We seek the pressure at which Cu3Ir (Cmmm) has a Fermi velocity of 5.48 ×10⁵ m/s, to within 0.01 ×10⁵ m/s. The Fermi velocity is calculated with r2SCAN using GPAW. Consider only 0, 4, 8 and 12 GPa, since runs at any other setting are not possible here.

The first run, at 0 GPa, gives 5.45 ×10⁵ m/s. The first value is too low, and it was obtained at an end of the range. Only one direction is left. Setting 4 GPa gives 5.49 ×10⁵ m/s. This meets the target of 5.48 ×10⁵ m/s within the tolerance. The search ends after two runs.